Question: which of the 11 films with (100) faces has an ionisation energy of 4.625 eV, within 0.100 eV? I calculate the ionisation energy with PBEsol in GPAW 26.7.0, one candidate at a time. From earlier calculations I already have the mean nearest-neighbour distance of each candidate:

\begin{tabular}{lrrr}
\hline
candidate & crystal structure & film & mean nearest-neighbour distance (Å) \\
\hline
RbLiS(100) & P4/nmm & 10.9 Å & 2.69 \\
TaBiTe4(100) & Pmn2\_1 & 7.8 Å & 2.71 \\
Ga3SbAs2(100) & Imm2 & 6.2 Å & 2.49 \\
HfGeO4(100) & Cmmm & 9.7 Å & 1.91 \\
CuAgS(100) & Cmcm & 3.9 Å & 2.22 \\
Al6SbAs2P3(100) & C2 & 6.0 Å & 2.39 \\
Al4GaAs5(100) & I-4 & 18.0 Å & 2.47 \\
ZnCd4Se3S2(100) & Imm2 & 8.3 Å & 2.44 \\
Pb5TeSe4(100) & C2/m & 6.3 Å & 2.85 \\
Si3Ge2C(100) & Imm2 & 3.6 Å & 1.99 \\
MgHfTiO5(100) & C2/m & 10.0 Å & 1.91 \\
\hline
\end{tabular}

I go by a trend from earlier results for films with (100) faces: the ones with a larger mean nearest-neighbour distance mostly have a lower ionisation energy.

I begin with CuAgS(100) and get 5.402 eV.

That is above the target. I move to a larger mean nearest-neighbour distance and take ZnCd4Se3S2(100) (2.44 Å), which gives 5.836 eV.

ZnCd4Se3S2(100) does not follow the guide: its result is further off. So mean nearest-neighbour distance is not the only thing that matters, and I continue. Since the value is too high, I pick Pb5TeSe4(100), whose mean nearest-neighbour distance is larger at 2.85 Å. Result: 4.618 eV.

This is the crystal I was looking for, and the search ends after three runs.